We sought the biaxial strain in the (0001) plane at which the density of BN (wurtzite) reaches 3.301 g/cm³, within 0.020 g/cm³, using PET-MAD-S 1.6 calculations in UPET 0.3.1. Calculations are available only at -3, -1.5, 0, +1.5 and +3 %.

We started at +1.5 % and obtained 3.400 g/cm³.
So far the result is too high. It is known that stretching a crystal usually lowers its density. The search therefore moves to +3 %. There the value is 3.305 g/cm³.
This lies within the tolerance of the target value. No further runs are needed.